This search looks among 14 films that contain gallium for one with an ionisation energy of 6.94 eV, within 0.07 eV. Candidates are calculated one by one with PBE0@PBE in GPAW 26.7.0. Relaxation of the structures was done earlier, with r2SCAN.

Earlier calculations report the band gap for all candidates. The values are collected in the following table.

| candidate | crystal structure | film | band gap (eV) |
|---|---|---|---|
| Al2GaInN4(100) | I-4 | 6.8 Å | 1.9 |
| GaN(110) | zinc blende | 8.0 Å | 3.4 |
| AlGa4InN6(010) | Cm | 14.7 Å | 3.6 |
| AlGaIn2P4(010) | Cm | 8.1 Å | 2.7 |
| AlGaIn4N6(010) | Cm | 15.3 Å | 2.3 |
| AlGaInN3(100) | P2_1 | 9.8 Å | 3.2 |
| GaAs(0001) | R-3m | 6.7 Å | 2.1 |
| CaGaGeH(11-20) | P3m1 | 4.2 Å | 1.7 |
| AlGaInAs3(010) | Imm2 | 4.1 Å | 2.8 |
| AgGaS2(110) | I-42d | 6.0 Å | 3.8 |
| Al2GaSb2As(010) | Imm2 | 19.1 Å | 1.8 |
| Ga2SeS(100) | Pmn2_1 | 9.3 Å | 2.5 |
| GaInP2(11-20) | R3m | 8.0 Å | 2.7 |
| Ga3AlN4(010) | Cm | 7.9 Å | 3.9 |

Among films that contain gallium, a larger band gap mostly goes with a higher ionisation energy. This follows from earlier results and guides the search.

AlGaInN3(100) is the first candidate. It gives 6.61 eV. Too low. A crystal with a larger band gap is next. AlGa4InN6(010) has 3.6 eV and gives 7.18 eV. The last two results, on a straight line, put the target near 3.4 eV in band gap. The nearest remaining candidate, GaN(110) (3.4 eV), gives 6.95 eV. This crystal is the one we looked for. The search ends here.